### A crystal of the required linear thermal expansion coefficient at 300 K among crystals of space group P4/nmm

Out of 11 crystals of space group P4/nmm, the aim was to find one with a linear thermal expansion coefficient at 300 K of 29.5 ×10⁻⁶/K, allowing 0.7 ×10⁻⁶/K. Candidates were calculated one after another with PET-OMAD-S in UPET. The table below lists the shear modulus of each candidate, taken from earlier calculations.

<table>
<tr><th>candidate</th><th>shear modulus (GPa)</th></tr>
<tr><td>HfSiSe</td><td>75</td></tr>
<tr><td>LiBeP</td><td>46</td></tr>
<tr><td>TiCu</td><td>62</td></tr>
<tr><td>TiSiSe</td><td>78</td></tr>
<tr><td>HfSnSe</td><td>51</td></tr>
<tr><td>LiBeSb</td><td>22</td></tr>
<tr><td>HfAu</td><td>65</td></tr>
<tr><td>BaICl</td><td>12</td></tr>
<tr><td>HfGeSe</td><td>68</td></tr>
<tr><td>CaAgTeF</td><td>23</td></tr>
<tr><td>TaMoN</td><td>160</td></tr>
</table>

The choice was guided by earlier results for crystals of space group P4/nmm: among them, a higher shear modulus mostly came with a smaller linear thermal expansion coefficient at 300 K. A first run was made for HfSnSe, giving 11.1 ×10⁻⁶/K. Since the value was below the target, the search moved to a lower shear modulus with BaICl, at 12 GPa, which gave 29.3 ×10⁻⁶/K. The result was within the tolerance of the target, which identified this crystal as the one sought.